**Which of the crystals of space group R-3 has the minimum direct gap we are after**

Among 14 crystals of space group R-3, I looked for one with a minimum direct gap of 2.449 eV, within 0.100 eV, calculating one at a time with LDA in CP2K. The crystal structures were relaxed with PBEsol before these calculations.

For guidance I had the mean atomic mass of all candidates already, as in this table.

```
candidate,mean atomic mass (u)
ZnSnO3,46.42
YCu3Se3,73.78
KBrF6,29.12
CdSnO3,55.82
LaCu3S3,60.82
GaFeO3,34.71
ZnGeO3,37.20
Y2ScAlO6,34.57
ScGaBi2O6,62.86
La2TiZnO6,48.71
ScCu3S3,47.40
GaInO3,46.51
YCu3S3,53.67
Cu3BiS3,70.83
```

To choose, I relied on what earlier results show for crystals of space group R-3: where the mean atomic mass is higher, the minimum direct gap is mostly smaller. The first candidate was ZnSnO3, and its minimum direct gap came out as 1.387 eV. Too low, so I picked Y2ScAlO6, whose mean atomic mass of 34.57 u is lower. Its result was 4.327 eV. Since the result was too high, I moved to a crystal with a higher mean atomic mass, ZnGeO3 (37.20 u), and got 2.459 eV. That matches the target of 2.449 eV, so the search among the crystals ended here after three runs.